We looked among 9 crystals of three elements for one whose volume per atom came to 20.73 Å³, within 0.50 Å³, calculating one candidate after another with HSE06 in the unnamed code.

The table gives the mean atomic mass of each candidate, known in advance.

```
candidate         mean atomic mass (u)
Cr4AlGa (P4/nmm)                 50.78
LaLuS3 (Pnma)                    82.01
NbRuMo2 (P4/mmm)                 96.47
SrCa4O5 (C2/m)                   32.79
Ta5Mo3N8 (Amm2)                  81.54
NiPdGe (P4/nmm)                  79.25
NbW2Si6 (C222)                   69.90
In4CoPd (P4/mmm)                104.11
ZnHg3Te4 (P-43m)                147.19
```

The choice of candidates drew on a pattern seen earlier in crystals of three elements: where the mean atomic mass was higher, the volume per atom was mostly larger as well.

1. The calculation for Ta5Mo3N8, the first candidate, gave 10.24 Å³.
2. With the result too low, the next pick was ZnHg3Te4, whose mean atomic mass was higher at 147.19 u. It gave 33.59 Å³.
3. Joining the last two results with a straight line suggested a mean atomic mass near 111.03 u. In4CoPd, at 104.11 u, was the nearest remaining choice and gave 20.55 Å³.

With that result, the search had found its crystal after three runs.